# Finding the biaxial strain in the (001) plane that gives Zr2Ti2NbN5 (C2/m) a set mean nearest-neighbour distance

PET-MAD-S 1.6 calculations in UPET are used to find the biaxial strain in the (001) plane at which Zr2Ti2NbN5 (C2/m) has a mean nearest-neighbour distance of 2.1583 Å, to within 0.0010 Å. Runs are limited to -3, -2, -1 and 0 %.

Run 1 at 0 % yields 2.1618 Å.
So far the result is too high. Because stretching a crystal usually moves its atoms apart, the search moves to -2 %. The result there is 2.1511 Å.
On a straight line through the last two runs, the target falls at about -0.7 %. The run at -1 %, closest to that, gives 2.1582 Å.
That lies close enough to the target of 2.1583 Å, and the search stops here after three runs.